**Locating a target effective electron mass among crystals that contain phosphorus**

Calculations with PBE+D3 in GPAW 26.7.0 are made for one candidate at a time, to find which of 10 crystals that contain phosphorus has an effective electron mass of 0.336 mₑ within 0.010 mₑ. Prior to these calculations, the structures had been relaxed with PBEsol. The table below lists the minimum direct gap of the candidates as known from earlier calculations.

```
candidate          minimum direct gap (eV)
In4AsP3 (P3m1)                       0.360
CaCd2P2 (P-3m1)                      1.003
Ga2In2AsP3 (Pm)                      0.652
In4AsP3 (Cm)                         0.379
AlGaIn2As3P (Cm)                     0.552
Al2AsP (R3m)                         2.252
Al3AsP2 (P3m1)                       2.412
Ca3PCl3 (Pm-3m)                      1.770
AlGa2As2P (I-4m2)                    1.393
CaZn2P2 (P-3m1)                      1.100
```

Earlier results for crystals that contain phosphorus show that a larger minimum direct gap mostly goes with a larger effective electron mass. This is used to guide the choice.

As the first candidate, AlGa2As2P is calculated, and its effective electron mass comes out as 0.088 mₑ. The result falls short of the target, and a candidate with a larger minimum direct gap is therefore chosen, namely Al3AsP2 (2.412 eV). It yields 0.328 mₑ. The target is met by this crystal, so no further candidates are examined.